This page records a search among 10 crystals that contain bismuth for a maximum zone-centre phonon frequency without LO shift of 322 cm⁻¹ (tolerance 20 cm⁻¹). Each candidate was calculated individually with r2SCAN as implemented in the unnamed plane-wave code.

For each candidate, the volume per atom has already been calculated. These values are collected below.

| candidate | structure | volume per atom (Å³) |
|---|---|---|
| LaIn2BiO6 | R32 | 14.0 |
| ThBiSe | P4/nmm | 28.4 |
| AlGa3Bi2As2 | Cm | 27.1 |
| Na3Bi | Fm-3m | 27.5 |
| Ga3BiP2 | P3m1 | 23.8 |
| NaTi2BiO6 | P4mm | 12.6 |
| Ba2TaBiO6 | I4/m | 15.8 |
| Bi4TeSO4 | Cmmm | 19.1 |
| Mg4Bi2O | I4/mmm | 20.3 |
| Cd4Bi2O | I4/mmm | 23.8 |

Earlier results for crystals that contain bismuth show that those with a larger volume per atom mostly have a lower maximum zone-centre phonon frequency without LO shift. This tendency guides the choice of the next candidate.

The search begins with Ba2TaBiO6, which gives 777 cm⁻¹. As the result exceeds the target, the search moves to a larger volume per atom. The next candidate, AlGa3Bi2As2 (27.1 Å³), yields 347 cm⁻¹. Linear estimate from the last two points: target at a volume per atom of about 27.8 Å³. Closest remaining candidate: Na3Bi, at 27.5 Å³. Result: 161 cm⁻¹. The search ends here without a match. Going by the results so far and the rule that guided the search, the wanted crystal should have a volume per atom between 27.1 Å³ and 27.5 Å³, but none of the untried candidates falls in that range. The closest result was that of AlGa3Bi2As2, at 347 cm⁻¹.